To find the pressure at which HgBiO2 (P6_3/mmc) has a density of 9.39 g/cm³ (within 0.03 g/cm³), calculations were run with MACE-MPA-0 using MACE. The data set contains runs for 0, 1.5, 3 and 6 GPa, and for no other settings.

At 0 GPa, the first calculation gives 9.22 g/cm³.

So far the value is too low. It is known that pressure raises the density. This points to 1.5 GPa as the next setting, and the run there gives 9.40 g/cm³.

Since this falls within the tolerance, the search is complete.